Finding a crystal with a wanted density of states near the Fermi level among crystals that contain osmium

Among 14 crystals that contain osmium, which has a density of states near the Fermi level of 0.57 states/eV per atom? We accept a deviation of 0.05 states/eV per atom. The density of states near the Fermi level comes from PBEsol calculations in the unnamed code, one candidate at a time. The mean atomic mass of every candidate is known in advance. It is listed below.

| candidate | structure | mean atomic mass (u) |
|---|---|---|
| SrZnOsO4 | I4mm | 58.2 |
| Ba2AlOsSe6 | Fm-3m | 96.6 |
| HoOs2Sn2 | I4/mmm | 156.6 |
| LiOsPb2O6 | Fm-3m | 70.8 |
| OsRe3 | Pm-3n | 187.2 |
| HoOs2Pb2 | I4/mmm | 192.0 |
| YOs2Si2 | I4/mmm | 105.1 |
| RuOsB4 | Pmm2 | 55.8 |
| BaSrOsO4 | I4mm | 68.5 |
| HoOs2Ge2 | I4/mmm | 138.1 |
| Al3Os2 | I4/mmm | 92.3 |
| TiOs | CsCl type | 119.0 |
| LiOsGe2O6 | Fm-3m | 43.8 |
| Rb2OsBr6 | Fm-3m | 93.4 |

Earlier results on crystals that contain osmium show mean atomic mass and density of states near the Fermi level rising together in most cases. So a higher mean atomic mass points to a higher density of states near the Fermi level.

The first candidate is HoOs2Pb2. Its density of states near the Fermi level comes out as 1.97 states/eV per atom. We need to come down, so we choose BaSrOsO4, whose mean atomic mass is lower, at 68.5 u. This gives 0.42 states/eV per atom. A linear estimate from the last two points gives a mean atomic mass of about 80.5 u. Of those left, LiOsPb2O6 comes nearest, with 70.8 u. It gives 0.30 states/eV per atom. The result for LiOsPb2O6 moved away from the target, against the rule of thumb. So mean atomic mass is not all that counts. The search goes on. Since the value is too low, the next candidate has a higher mean atomic mass. That is Rb2OsBr6, with 93.4 u. Its result is 0.55 states/eV per atom. So this crystal is the one. The search took four runs.